Among 13 crystals that contain lanthanum, one is to be found whose formation energy equals -2.43 eV/atom within a tolerance of 0.10 eV/atom. The candidates are calculated one after another, with PBE in the unnamed plane-wave code.

The mean nearest-neighbour distance of each candidate is known from earlier calculations and is listed in the table below.

| candidate | structure | mean nearest-neighbour distance (Å) |
|---|---|---|
| KLaSn2O6 | Pmm2 | 2.2046 |
| KLaNb2O6 | P4/mmm | 2.1834 |
| La2NiSnO6 | P2_1/c | 2.1565 |
| LaDyRu6B3C | P-6m2 | 2.3153 |
| LaAlO3 | cubic perovskite | 2.0641 |
| La4CoPdO8 | C2/m | 2.1453 |
| LaTa2AgO7 | I-4m2 | 2.0519 |
| La2O3 | Ia-3 | 2.4276 |
| La4InGe4Sn | P4/m | 2.9028 |
| LaPdBiSb | P4/nmm | 3.0169 |
| LaY | P3m1 | 3.5988 |
| KLaV2O6 | P4/mmm | 2.0746 |
| LaMn2Ir2As12 | C2/m | 2.4478 |

Earlier results for crystals that contain lanthanum show a tendency for a larger mean nearest-neighbour distance to go with a higher formation energy, and this tendency guides the search.

1. LaY is calculated first. The result is 0.01 eV/atom.
2. As the result is too high, LaMn2Ir2As12 is taken next, its mean nearest-neighbour distance of 2.4478 Å being smaller. The calculation gives -0.46 eV/atom.
3. A value above the target calls for a crystal with a smaller mean nearest-neighbour distance. The choice falls on LaTa2AgO7 (2.0519 Å), which yields -2.63 eV/atom.
4. A straight-line estimate gives a mean nearest-neighbour distance of approximately 2.0884 Å for the target. Of the candidates left, KLaV2O6 lies nearest, at 2.0746 Å, and a value of -2.63 eV/atom is found.
5. Since the result falls short of the target, the next candidate should have a larger mean nearest-neighbour distance. La2NiSnO6 is chosen (2.1565 Å), and -2.34 eV/atom is obtained.

For La2NiSnO6, a value of -2.34 eV/atom is found, which meets the target. The search is therefore complete after five runs.